Which thickness of a hydrogen-capped film with (111) faces gives Si (diamond) the band gap I want

Goal: a band gap of 1.650 eV for Si (diamond), within 0.030 eV, by adjusting the thickness of a hydrogen-capped film with (111) faces. Calculations: r2SCAN, VASP 6.6.1. The only settings available for runs are 6.3, 9.4, 12.6 and 15.7 Å.

First run: 15.7 Å, result 1.102 eV. The next run uses 9.4 Å and gives 1.342 eV. I chose it because the first run, made at the extreme setting, gave a result that was too low, so only settings on one side were left. Not far enough yet, so the next run is further along at 6.3 Å, which gives 1.649 eV. That is within the tolerance, so the search ends here.